For GaInAsP (Pm), the thickness of a film with (010) faces is sought at which the ionisation energy equals 5.01 eV to within 0.01 eV. The ionisation energy is calculated with PBEsol using VASP 6.6.1. No settings other than 6.1, 10.2, 14.2 and 18.3 Å could be computed in this series.

A first calculation was made at 6.1 Å. It gave 5.22 eV. Because the first run was made at the extreme setting and its result was too high, the search can proceed in one direction only. The run at 10.2 Å followed and gave 5.07 eV. Since the last step did not go far enough, 14.2 Å was tried next. The result was 5.03 eV. The last step went in the right direction but not far enough. The next run, at 18.3 Å, gave 5.01 eV. With 5.01 eV at 18.3 Å, the target of 5.01 eV is met. The search is complete after four runs.